Which of the 9 crystals of space group R-3c has a volume per atom of 10.1 Å³, within 0.4 Å³? We calculate the volume per atom of one candidate after another with PBE in Quantum ESPRESSO 7.5.

The mean atomic mass is already known for every candidate and is listed below:

| candidate | mean atomic mass (u) |
|---|---|
| AgNO3 | 34 |
| NiCO3 | 24 |
| LiOsO3 | 49 |
| Al5Co | 32 |
| ZnCO3 | 25 |
| Ba4HfO6 | 75 |
| Ca4HfO6 | 40 |
| LuScSe3 | 91 |
| Sr4HfO6 | 57 |

Among crystals of space group R-3c, a higher mean atomic mass has mostly gone together with a larger volume per atom in earlier results. This trend, which we apply only within crystals of space group R-3c, guides our choice.

We start with Ca4HfO6 and obtain a volume per atom of 14.0 Å³. Since the result is above the target, we turn to a crystal with a lower mean atomic mass, namely NiCO3 (24 u). It gives 9.2 Å³. On a straight line through the last two points, the target corresponds to a mean atomic mass of about 27 u. We therefore take ZnCO3, whose mean atomic mass of 25 u is the closest left, and obtain 9.8 Å³. This crystal satisfies the target of 10.1 Å³, which ends the search.